Target: minimum direct gap of 0.43 eV, within 0.10 eV, among 9 crystals that contain bismuth. Method HSE06@PBE, program GPAW 26.7.0, one candidate per run. Relaxation of the structures had been done with PBEsol in advance.

The mean atomic mass, already known, is listed for each candidate:

\begin{tabular}{lr}
\hline
candidate & mean atomic mass (u) \\
\hline
Ba2TaBiO6 (R-3) & 76.06 \\
LiHf2BiO6 (R3) & 66.89 \\
BiSbTe3 (Pnma) & 142.71 \\
TlBiTe2 (R-3m) & 167.14 \\
Li2BiAsO6 (R3) & 39.38 \\
Pb7Bi4Se13 (C2/m) & 138.04 \\
GaBiO3 (R-3c) & 65.34 \\
AlBiO3 (R-3) & 56.79 \\
AgBiO2 (P6\_3/mmc) & 87.21 \\
\hline
\end{tabular}

Among crystals that contain bismuth, earlier results indicate that a higher mean atomic mass mostly goes with a smaller minimum direct gap. The choice of candidates was guided by this.

Starting with Li2BiAsO6, a minimum direct gap of 3.25 eV is obtained. Since the result is too high, Pb7Bi4Se13 follows, its mean atomic mass being higher at 138.04 u. It gives 0.88 eV. From a straight line through the latest two points, a mean atomic mass of about 156.77 u is expected. TlBiTe2 (167.14 u) is calculated next: 0.49 eV. This crystal is the one sought, and the search ends here.